**Locating the share of Hg replaced by Cd at which HgS (zinc blende) reached the desired transverse speed of sound**

The search concerned HgS (zinc blende): at which share of Hg replaced by Cd would its transverse speed of sound be 1.721 km/s, within 0.020 km/s? It was carried out with PET-OMAD-S in UPET. Calculations could be performed at 0, 25, 50, 75 and 100 %, and at these settings alone.

The search began at 50 %, where the value came out at 1.586 km/s.

As the result lay below the target and the direction was not yet known, a second run was made at 0 %. This gave 1.362 km/s.

A straight line through the two most recent runs met the target at roughly 80 %. Since 75 % was the nearest available setting, it was taken next. It gave 1.722 km/s.

Since the value was within the tolerance, the search concluded, having required three runs in all.

The complete record of runs, in the order in which they were made, is given in the following table.

```json
[
  {"share replaced (%)": 50, "transverse speed of sound (km/s)": 1.586},
  {"share replaced (%)": 0, "transverse speed of sound (km/s)": 1.362},
  {"share replaced (%)": 75, "transverse speed of sound (km/s)": 1.722}
]
```